We look for the share of Si replaced by Bi that brings the lattice parameter c of Ti2NiPtSi4 (Pm) to 6.0167 Å within 0.0200 Å, calculating with PBE in VASP. The possible settings for a run are limited to 0, 6.25, 12.5 and 25 %, so the answer has to be found among these values.

Starting at 25 %, the result is 6.4766 Å. The value obtained at the extreme setting used first is too high. This leaves only the settings on one side to be examined, beginning with 6.25 %, for which the calculation gives 6.0923 Å. A straight line through the last two runs reaches the target at about 2.6 %. The nearest available setting is 0 %, which gives 6.0047 Å. The deviation from the target is now within the tolerance. The search therefore ends after three runs.